Calculations with MS2 in VASP were used to find at which biaxial strain in the (0001) plane the band gap of Mg4SiGeO8 (P3m1) came to 4.21 eV, within 0.01 eV. The crystal structures had been relaxed with PBE before these calculations. Runs were possible only at -1.5, 0, +1.5 and +3 %.

The first run, at +3 %, gave 3.94 eV.

The value from the first run, made at the edge of the available settings, was too low. This left settings on one side only. 0 % came next and gave 4.13 eV.

From the last two runs, a linear estimate placed the target near -1.3 %. The closest setting that could be used was -1.5 %, where the value was 4.21 eV.

Since this lay within the tolerance, the search was complete.